# Determining the share of Cd replaced by Zn needed for a given maximum zone-centre vibration frequency of Cd5SeS4 (Imm2)

Our question concerns Cd5SeS4 (Imm2): for which share of Cd replaced by Zn is its maximum zone-centre vibration frequency equal to 326.8 cm⁻¹, within a tolerance of 1.0 cm⁻¹? We answer it by calculation, using UPET with PET-MAD-S 1.6. It should be kept in mind that runs are possible at 20, 60, 80 and 100 % and at no other settings.

To begin with, we try 60 %, and the result is 322.2 cm⁻¹.

Because the value is too low and one run gives no sense of direction, we make a second run, at 20 %. This gives 306.0 cm⁻¹.

A linear estimate from the last two runs places the target near 71 %. The closest setting we can use is 80 %, and there the result is 326.3 cm⁻¹.

This is within the tolerance of the target, so the search ends here after three runs.

For reference, every run from the preceding steps is collected in the following table, in the order of execution.

```json
[
  {"share replaced (%)": 60, "max. vibration at Γ (cm⁻¹)": 322.2},
  {"share replaced (%)": 20, "max. vibration at Γ (cm⁻¹)": 306.0},
  {"share replaced (%)": 80, "max. vibration at Γ (cm⁻¹)": 326.3}
]
```